The biaxial strain in the (001) plane is sought at which BeO (P4_2/mnm) has a density of 2.76 g/cm³ (tolerance 0.01 g/cm³). Runs are done with PBE in the unnamed code. Calculations are restricted to the settings -2, -1, 0, +1 and +2 %.

The initial calculation is made at 0 % and returns 2.85 g/cm³. The result so far is too high, and stretching a crystal usually lowers its density. On that basis the search continues with +1 %, which returns 2.81 g/cm³.

The last two runs, joined by a straight line, point to roughly +2.3 %. Run at +2 %: 2.76 g/cm³. That meets the target of 2.76 g/cm³ within the set tolerance, so no further runs are needed.

For reference, the following table gives every run made so far, in chronological order.

```
strain (%)  density (g/cm³)
0                      2.85
1                      2.81
2                      2.76
```